### How to search point defects in crystals that contain nickel for a target defect formation energy

Among 13 point defects in crystals that contain nickel, we look for one whose defect formation energy comes to 4.5 eV, allowing 0.2 eV either way. We calculate the defect formation energy with r2SCAN+rVV10 in the unnamed code, one crystal at a time.

For each candidate, the outward shift of the neighbours is already known from earlier calculations. The table that follows lists them.

```
candidate    crystal structure                                                                   defect  mean outward shift of neighbours (Å)
TiAl2NiCu4                Pmmm        Ni-on-Al antisite (next to 2 Al, 8 Cu and 2 Ti), cell of 32 atoms                                 -0.04
NiRuSiGe                  P2_1                                      Si-on-Ru antisite, cell of 32 atoms                                  0.00
NiWO4                     P2/c                                       W-on-Ni antisite, cell of 24 atoms                                 -0.01
KNiF3         cubic perovskite                                             Ni vacancy, cell of 39 atoms                                  0.18
Al3NiPt                     Cm  Pt vacancy, −0.5% biaxial strain in the (11-20) plane, cell of 29 atoms                                 -0.04
NiO2                     P-3m1                                              O vacancy, cell of 26 atoms                                 -0.01
CaNi3O4                  Pm-3n                                              O vacancy, cell of 31 atoms                                 -0.02
Al5NiCu                    R3m                               Al vacancy (site 3 of 5), cell of 27 atoms                                 -0.02
Co5NiS8                  F-43m                               Co vacancy (6-fold site), cell of 27 atoms                                  0.06
ThNi2              cubic Laves                                             Th vacancy, cell of 23 atoms                                 -0.09
SrGa2NiPt               P4/nmm                                             Ni vacancy, cell of 29 atoms                                 -0.09
Ti2CoNi2Si4               P3m1                     Ni vacancy (next to 5 Si and 3 Ti), cell of 35 atoms                                 -0.06
Mg6NiO8                  Fm-3m                                      Ni-on-Mg antisite, cell of 30 atoms                                  0.00
```

Earlier results for point defects in crystals that contain nickel show that those with a larger outward shift of the neighbours mostly have a higher defect formation energy as well. We can use this to guide our choice among the candidates. The first candidate is the Pt vacancy in Al3NiPt. Its defect formation energy comes out as 3.4 eV. Too low. So the next pick has a larger outward shift of the neighbours. The Si-on-Ru antisite in NiRuSiGe, with 0.00 Å, gives 3.6 eV. From a straight line through the two most recent results, we aim for an outward shift of the neighbours of about 0.18 Å. The nearest candidate left is the Ni vacancy in KNiF3, at 0.18 Å, and the calculation gives 4.7 eV. Because this result is within the tolerance, this crystal is the one we were looking for.